# Finding a crystal with a chosen minimum direct gap among crystals that contain selenium

Among 14 crystals that contain selenium, we look for one with a minimum direct gap of 2.633 eV within 0.070 eV, calculating the minimum direct gap with r2SCAN0 in VASP for one candidate at a time. Before these calculations, the crystal structures are relaxed with PBE. The table below lists the known mean atomic mass of every candidate.

```json
[
  {"candidate": "Rb5AgSe3", "structure": "P-62m", "mean atomic mass (u)": 86},
  {"candidate": "Zn5Te3Se2", "structure": "Cm", "mean atomic mass (u)": 87},
  {"candidate": "Hg6SeS5", "structure": "P3m1", "mean atomic mass (u)": 120},
  {"candidate": "Zn2Cd2TeSe3", "structure": "Fmm2", "mean atomic mass (u)": 90},
  {"candidate": "MgZn2Se3", "structure": "P3m1", "mean atomic mass (u)": 65},
  {"candidate": "ZnPb3Se4", "structure": "R-3m", "mean atomic mass (u)": 125},
  {"candidate": "Zn5TeSeS3", "structure": "R3m", "mean atomic mass (u)": 63},
  {"candidate": "La4ZnHgSe8", "structure": "I-4", "mean atomic mass (u)": 104},
  {"candidate": "Pb8Te3Se4S", "structure": "P3m1", "mean atomic mass (u)": 149},
  {"candidate": "ZnHgSeS", "structure": "R3m", "mean atomic mass (u)": 94},
  {"candidate": "HgPbSe2", "structure": "P3m1", "mean atomic mass (u)": 141},
  {"candidate": "Rb5AuSe3", "structure": "P-62m", "mean atomic mass (u)": 96},
  {"candidate": "Zn7Te5Se2", "structure": "R3m", "mean atomic mass (u)": 90},
  {"candidate": "Cs2TeSe2", "structure": "Cmc2_1", "mean atomic mass (u)": 110}
]
```

Among crystals that contain selenium, a higher mean atomic mass mostly goes with a smaller minimum direct gap, according to earlier results. The search uses this to pick the next candidate.

For the first candidate, Pb8Te3Se4S, the calculation yields 2.273 eV. To bring the result up, we take a crystal with a lower mean atomic mass, namely ZnPb3Se4 at 125 u. Its result is 1.476 eV. With ZnPb3Se4, the search moves away from the target instead of toward it, so the mean atomic mass is not the only factor. Since the result is too low, the next candidate has a lower mean atomic mass. We choose Rb5AgSe3 (86 u) and obtain 2.625 eV. With this value within the tolerance, the search has found its crystal after three runs.